Which biaxial strain in the (001) plane brings the density of Hg2TeS (P-4m2) to 7.311 g/cm³, within 0.005 g/cm³? PBE calculations in VASP 6.6.1 are made at several settings to find out. The available settings are limited to -1, -0.5, 0, +0.5 and +1 %.

Starting at +1 % gives a value of 7.286 g/cm³. It is known that stretching a crystal usually lowers its density. The value so far being too low, +0.5 % was chosen next and gave 7.308 g/cm³. This meets the target of 7.311 g/cm³ within the tolerance, and the search stops after two runs.